We want the biaxial strain in its plane at which Bi2Sb4Te3Se6 (single layer) has a band gap of 0.66 eV, to within 0.02 eV, and we find it with PBE calculations in GPAW 26.7.0. Runs are possible at -2.4, -1.2, 0, +1.2 and +2.4 %, and at no other settings.

The first run, at 0 %, gives 0.77 eV. It is too high so far, but one run alone cannot tell us which way to move. A second run at +2.4 % gives 0.59 eV. The linear estimate from the last two runs is about +1.5 %. The nearest setting to that is +1.2 %, and the run there gives 0.67 eV. This meets the target of 0.66 eV within the tolerance, so no further runs are needed. In all, the search took three runs.